The task: find one of 9 crystals that contain cadmium whose minimum direct gap is 1.4 eV, within 0.1 eV. We calculate candidates one by one with PBE in VASP. Before these calculations we relax all structures with PBEsol. The table gives the known mean atomic mass of each candidate.

| candidate | structure | mean atomic mass (u) |
|---|---|---|
| Cd3Te2Se | Imm2 | 111.9 |
| Zn2Cd2SeS3 | P3m1 | 66.3 |
| CdSnF6 | R-3 | 43.1 |
| ZnCdSi2S6 | R3 | 42.6 |
| Lu2CdS4 | spinel | 84.4 |
| Cd2SeS | P3m1 | 84.0 |
| CdPb6Se7 | R-3m | 136.3 |
| Cd8SeS7 | P3m1 | 75.2 |
| Zn2CdHgSe4 | P3m1 | 95.0 |

Earlier data on crystals that contain cadmium show a trend. Those with a higher mean atomic mass mostly have a smaller minimum direct gap. We let this trend guide the search.

Cd8SeS7 goes first. It gives 0.8 eV. Below the target. Next comes Zn2Cd2SeS3, with a lower mean atomic mass of 66.3 u. It gives 0.9 eV. This is too low. So we pick a crystal with a lower mean atomic mass: CdSnF6, with 43.1 u. It gives 4.1 eV. The search ends here without a match. The results so far and the search rule place the wanted mean atomic mass between 43.1 u and 66.3 u. No untried candidate falls in that range. The closest result is that of Zn2Cd2SeS3, with 0.9 eV.